**Searching crystals that contain zirconium for a given elastic constant C11**

Which of 13 crystals that contain zirconium has an elastic constant C11 of 229.40 GPa, within 10.00 GPa? I worked through them one at a time with MACE-MPA-0 calculations in MACE 0.3.16.

Earlier calculations give the formation energy of each candidate, listed in the table below.

| candidate | formation energy (eV/atom) |
|---|---|
| ZrHf4PC4 (R3m) | -1.0523 |
| Zr2CrN (P6_3/mmc) | -0.5908 |
| ZrNbGe2O8 (I-4m2) | -2.4181 |
| BaZrPI (R3m) | -1.0535 |
| Zr2HfS6 (P-3m1) | -1.3396 |
| ZrPdSi (P-62m) | -0.9468 |
| Zr2Hf2CN3 (P3m1) | -1.5106 |
| Zr2TiN3 (P-3m1) | -1.7144 |
| ZrHfZn (I4mm) | -0.1882 |
| ZrTaNbRu3 (P4mm) | -0.3789 |
| ZrHf2NbO8 (R3m) | -3.3148 |
| Zr2HfTaO8 (I-42m) | -3.3570 |
| Zr2TiMo2N5 (R-3m) | -1.1036 |

Earlier results for crystals that contain zirconium suggest that the elastic constant C11 is mostly lower when the formation energy is higher. That guided my choice.

First I calculated ZrHfZn and got 161.09 GPa.

To bring the value up, Zr2CrN is chosen for its lower formation energy (-0.5908 eV/atom). Result: 187.88 GPa.

Fitting a straight line to the last two results, the target should be at a formation energy of roughly -1.2148 eV/atom. The closest remaining candidate is Zr2TiMo2N5 (-1.1036 eV/atom), which gives 345.69 GPa.

A linear estimate from the last two results gives a formation energy of roughly -0.7257 eV/atom, so I went with ZrPdSi (-0.9468 eV/atom), the closest left, and got 223.95 GPa.

This crystal is the one I was searching for.